The aim was to find the pressure at which Zr3TiO8 (Amm2) has a density of 5.62 g/cm³, to within 0.02 g/cm³, using SevenNet-0 calculations in SevenNet. The available runs are restricted to 0, 4, 8 and 12 GPa, and intermediate settings were not computed.

Starting at 0 GPa, we obtain 5.46 g/cm³. The value so far is too low, and since pressure raises the density, the next run moved to 8 GPa, which gave 5.76 g/cm³.

From a straight line through the two latest points, the target should lie at about 4.3 GPa. The closest setting, 4 GPa, gives 5.62 g/cm³. The target, 5.62 g/cm³, is thus reached within the tolerance after three runs, and the search ends.